**Selecting from sheets that contain molybdenum by minimum direct gap**

This search aims to identify, among 12 sheets that contain molybdenum, one whose minimum direct gap equals 1.414 eV within 0.020 eV. The minimum direct gap of each candidate is computed individually with PBE+D3(BJ) in GPAW 26.7.0.

For each candidate, the mean nearest-neighbour distance has already been calculated. The values are as follows.

```
candidate                   form  mean nearest-neighbour distance (Å)
WMoTe4              single layer                                 2.73
W2Mo2TeSe7              2 layers                                 2.54
Mo5Te3Se7           single layer                                 2.56
WMo2Se3S3           single layer                                 2.44
Mo2TeSeS2           single layer                                 2.48
WMoS4               single layer                                 2.41
WMo3S8              single layer                                 2.40
Mo2Se3S             single layer                                 2.46
MoSe2       parallel, Se over Se                                 2.53
Mo2SeS3             single layer                                 2.42
W2MoSe2S4           single layer                                 2.43
W2Mo2SeS7               2 layers                                 2.41
```

Among sheets that contain molybdenum, earlier results indicate that a larger mean nearest-neighbour distance mostly goes with a smaller minimum direct gap. The search uses this as a guide.

1. The first candidate is W2MoSe2S4, with a calculated minimum direct gap of 1.734 eV.
2. This is above the target, so a crystal with a larger mean nearest-neighbour distance is taken next. The choice is Mo5Te3Se7, whose mean nearest-neighbour distance is 2.56 Å, and it gives 1.425 eV.

This crystal is therefore the one sought, and the search ends here.